**Ionisation energy screening across films that contain tellurium**

The aim is to find, among 13 films that contain tellurium, one with an ionisation energy of 5.486 eV (tolerance 0.050 eV). Each candidate is calculated in turn with HSE06 in the unnamed code.

The table lists the band gap for each candidate, from previous calculations.

```
candidate           crystal structure    film  band gap (eV)
Sr5TeSe4(001)                    I4/m   9.4 Å           3.07
MgZnTe2(110)                    I-42d  15.5 Å           2.89
Al2CuAgTe4(100)                 I-42m  15.2 Å           1.29
In2GeTe(110)                    I-42d   9.0 Å           1.30
ZnBeTe2(110)                    I-42d  10.3 Å           2.55
Sn2Te5(100)                      C2/m  17.5 Å           1.24
Zn4CdTe4Se(100)                  Imm2   8.6 Å           2.56
Mg2Cd3Te3Se2(010)                  Cm   8.9 Å           2.65
Mg2Zn3TeSe4(11-20)                R3m   4.1 Å           3.42
Zn2Cd3Te3S2(11-20)                R3m   8.5 Å           2.35
Ag2GeTeS2(100)                   Imm2   4.1 Å           2.39
Ga2GeTe(110)                    I-42d  16.8 Å           1.12
HgZnTe2(110)                    I-42d  13.4 Å           1.59
```

The choice is guided by earlier results for films that contain tellurium, where a larger band gap mostly came with a higher ionisation energy.

First candidate: ZnBeTe2(110), with an ionisation energy of 5.747 eV. Too high. Moving to a smaller band gap, I ran Zn2Cd3Te3S2(11-20) (band gap 2.35 eV) and got 5.957 eV. The rule of thumb fails for Zn2Cd3Te3S2(11-20): its result is further from the target, so band gap is not all that counts. Since the value is too high, a smaller band gap is needed. HgZnTe2(110), with 1.59 eV, gives 5.493 eV. That is close enough to 5.486 eV to be within the tolerance, so this crystal is the one sought.